### Target effective hole mass within crystals that contain aluminium

Which of 8 crystals that contain aluminium has an effective hole mass of 0.338 mₑ, within 0.070 mₑ? The effective hole mass is calculated with BLYP in SIESTA 5.4.2, one candidate at a time. The structures used here were relaxed with PBE in advance.

For each candidate, the minimum direct gap from earlier calculations is as follows.

\begin{tabular}{lr}
\hline
candidate & minimum direct gap (eV) \\
\hline
AlBO3 (R-3c) & 6.1 \\
Al4GaAs4P (R3m) & 1.3 \\
AlGaIn2N4 (Cm) & 0.9 \\
ScAlGa2O6 (R3) & 3.4 \\
Al2Ga3AsP4 (R3m) & 1.4 \\
BaAl2SnO6 (R3) & 1.9 \\
Al2GeSnO6 (R3) & 2.0 \\
Al4P3N (R3m) & 0.5 \\
\hline
\end{tabular}

Earlier results show a pattern for crystals that contain aluminium. Those with a larger minimum direct gap mostly also have a larger effective hole mass, which guides the next pick.

1. First: AlBO3, with an effective hole mass of 1.341 mₑ.
2. Too high. Next comes ScAlGa2O6, with a smaller minimum direct gap of 3.4 eV, giving 2.173 mₑ.
3. For ScAlGa2O6, the result moved away from the target. Minimum direct gap does not tell the whole story, so the search continues. With the result too high, the next pick was Al4P3N, whose minimum direct gap was smaller at 0.5 eV. It gave 0.380 mₑ.

That matches the target of 0.338 mₑ, so this is the crystal sought. The search ends after three runs.